Tuning the density of Si (diamond) by share of Si replaced by Ge

The target is a density of 2.8 g/cm³ for Si (diamond), to within 0.2 g/cm³. The setting varied is share of Si replaced by Ge, and each run uses Tersoff in LAMMPS. The data cover the settings 0, 12.5, 50, 87.5 and 100 % and no others.

The search begins at 50 %, with a result of 3.9 g/cm³. Since one run cannot show the direction, a second is made at 100 % after this high value. It returns 5.3 g/cm³. A straight line through the last two runs reaches the target at about 11 %. The nearest available setting is 12.5 %, which gives 2.7 g/cm³. The search is complete after three runs, since the result lies within the tolerance.